Strain along [110] under uniaxial stress as a means of fixing the minimum direct gap of GaIn3P4 (P-43m)

Aim: to find the strain along [110] under uniaxial stress at which the minimum direct gap of GaIn3P4 (P-43m) reaches 0.69 eV, within 0.01 eV. Method: PBEsol calculations in VASP. No setting other than -3.6, -2.4, -1.2 and 0 % can be used in the runs.

An initial run at −3.6 % returns 0.64 eV. Since the result at the extreme setting was already too low, the search continues on the one remaining side with −1.2 %, which gives 0.74 eV. On a linear estimate the target lies at about −2.4 %. Of the settings available, −2.4 % is nearest. It gives 0.69 eV. This meets the target of 0.69 eV within the tolerance, and the search stops here.